We look among 8 crystals of space group Pnma that contain sulfur for one with a minimum direct gap of 0.8 eV, within 0.1 eV. The candidates are calculated one after the other with PBEsol, using SIESTA 5.4.2.

The candidates, with their known mean atomic mass, are listed in the following table.

| candidate | mean atomic mass (u) |
|---|---|
| CdBiS2Cl | 84.19 |
| TaAgS3 | 77.00 |
| CsSO2F | 43.19 |
| TaCuS3 | 68.14 |
| CsCSN | 47.75 |
| BaZrS3 | 64.95 |
| KNaS | 31.38 |
| SrSnS3 | 60.50 |

For crystals of space group Pnma that contain sulfur, previous results indicate that the minimum direct gap is mostly smaller where the mean atomic mass is higher. The search makes use of this when choosing the next crystal. The search begins with SrSnS3, for which the calculation gives 1.0 eV. The result is above the target. We therefore move to a higher mean atomic mass and take BaZrS3 (64.95 u), which gives 0.9 eV. This crystal is therefore the one we were looking for, and no further candidates need checking.